### Matching a chosen gap between filled and empty levels within a set of aluminium-doped crystals that contain nitrogen

We want to find, among 8 aluminium-doped crystals that contain nitrogen, one with a gap between filled and empty levels of 1.01 eV give or take 0.04 eV. Each candidate is calculated in turn using VASP 6.6.1 with PBE.

The table below lists the distance to the site's neighbours of each candidate, taken from earlier calculations.

```
candidate   crystal structure                      defect  mean distance to neighbours (Å)
Y2ScInN4                I-4m2  Al-doped, cell of 32 atoms                            2.277
Si3Ge3N8                 Imm2  Al-doped, cell of 28 atoms                            1.997
Ga2InN3                    R3  Al-doped, cell of 24 atoms                            1.912
Sc2InN3                 P-3m1  Al-doped, cell of 36 atoms                            2.159
Ge2SiN4                 I-42d  Al-doped, cell of 28 atoms                            1.877
Si2GeSn3N8                 C2  Al-doped, cell of 28 atoms                            1.875
YScInN3                  I4mm  Al-doped, cell of 30 atoms                            2.306
Mg2SiSnN4                  C2  Al-doped, cell of 32 atoms                            1.915
```

Previous results for aluminium-doped crystals that contain nitrogen show gap between filled and empty levels mostly increasing with distance to the site's neighbours, so the candidates are chosen with that in mind.

1. Our first calculation is for Al-doped Mg2SiSnN4, with a result of 0.00 eV.
2. Too low, so we pick a candidate with a larger distance to the site's neighbours. Al-doped Y2ScInN4 has 2.277 Å and gives 0.99 eV.

That matches 1.01 eV within the tolerance, so this crystal is the one, found after two runs.